Which of 10 crystals that contain indium has a maximum zone-centre phonon frequency without LO shift of 484.97 cm⁻¹, within 20.00 cm⁻¹? We calculated the maximum zone-centre phonon frequency without LO shift one candidate at a time with PBE in GPAW 26.7.0. Below, each candidate is shown with its known mean atomic mass.

```
candidate           mean atomic mass (u)
YInN2 (I4_1/amd)                    57.9
ScInO3 (R-3)                        41.6
InPt3 (Cu3Au type)                 175.0
GaInBiAs (R3m)                     117.1
Li2InTl (F-43m)                     83.3
Ba2InAgO4 (P4/mmm)                  70.2
InTlP2 (R3m)                        95.3
InBSbP (P3m1)                       69.6
GaIn2Sb2As (P3m1)                  103.0
Cs2LiInCl6 (Fm-3m)                  60.0
```

Earlier results for crystals that contain indium show that those with a higher mean atomic mass mostly have a lower maximum zone-centre phonon frequency without LO shift, which guides the choice among these candidates.

The search began with Cs2LiInCl6, with a result of 261.44 cm⁻¹.

The result is under the target, so the next choice was ScInO3, with its lower mean atomic mass of 41.6 u. It gives 597.75 cm⁻¹.

A linear estimate from the last two results points to a mean atomic mass of about 47.8 u. Among those left, YInN2 (57.9 u) is closest, with a result of 479.46 cm⁻¹.

This is within the tolerance, so the crystal sought has been found after three runs.